## Finding the pressure that gives SiGe (Pmma) a chosen lattice parameter a

The aim is to find the pressure at which SiGe (Pmma) has a lattice parameter a of 3.84 Å, within 0.01 Å. Each run is a PBEsol calculation in GPAW. Runs can only be done at 0, 1.5, 3 and 6 GPa.

At 0 GPa, the first value is 3.93 Å.

So far the result is too high. It is known that pressure usually shortens the lattice parameters. This points to 1.5 GPa as the next setting, which gives 3.90 Å.

The direction was right, but the step was too short. Going further to 3 GPa gives 3.88 Å.

A straight line through the last two runs reaches the target at about 6.0 GPa. The nearest available setting is 6 GPa, which gives 3.84 Å.

This is within the tolerance. The search is complete.